### Selecting from crystals that contain mercury by formation energy

Among 12 crystals that contain mercury, the aim is a formation energy of -0.34 eV/atom within 0.03 eV/atom. Candidates are calculated one after another with PBEsol in Quantum ESPRESSO. Earlier calculations give the following values of mean nearest-neighbour distance for the candidates.

```
candidate	structure	mean nearest-neighbour distance (Å)
Hg4TeSeS2	Cm	2.598
ZnHgS2O8	Pm	1.596
CdHg2S3	P3m1	2.538
ZnHgO2	P3m1	2.007
MgHgS2	R-3m	2.379
Cd3Hg2Se5	I-4m2	2.643
Hg4Se3S	P-4m2	2.620
HgS	P3_121	2.650
Zn4Hg4Se3S5	Cm	2.398
Hg5SeS4	I-4m2	2.561
MgHg4Te3Se2	I-4m2	2.722
MgHg4Te5	I-4m2	2.814
```

Since earlier results for crystals that contain mercury show a higher formation energy mostly where the mean nearest-neighbour distance is larger, the candidates are chosen with this in mind. The search begins with MgHgS2, which gives -0.77 eV/atom. This is too low, so a crystal with a larger mean nearest-neighbour distance comes next: MgHg4Te5, whose mean nearest-neighbour distance is 2.814 Å. It gives -0.26 eV/atom. From a linear estimate through the last two results, the target lies near a mean nearest-neighbour distance of 2.746 Å. The closest remaining candidate is MgHg4Te3Se2, at 2.722 Å, which gives -0.34 eV/atom. With this crystal found, the search is complete after three runs.